# Which biaxial strain in its plane brings the minimum direct gap of Ge2TeSe (single layer) to its target value

Our aim was to locate the biaxial strain in its plane at which Ge2TeSe (single layer) has a minimum direct gap of 0.861 eV, allowing a deviation of 0.007 eV, and we did this through a series of r2SCAN+rVV10 calculations in VASP. The calculations could only be carried out at 0, +0.5, +1 and +2 %, so the answer has to be read from these settings.

A first run at 0 % yielded 0.814 eV. After the first run, made at an extreme of the range, came out too low, the direction of the search was fixed, and the following run at +0.5 % produced 0.845 eV. That step was in the right direction but fell short, and going on to +1 % gave 0.878 eV. The search ended without a setting that meets the tolerance. The target of 0.861 eV lies between the results for the neighbouring settings +0.5 % and +1 %, but neither comes close enough, and the nearer of the two is +0.5 % with 0.845 eV. A straight line between the two results reaches the target at about +0.74 %.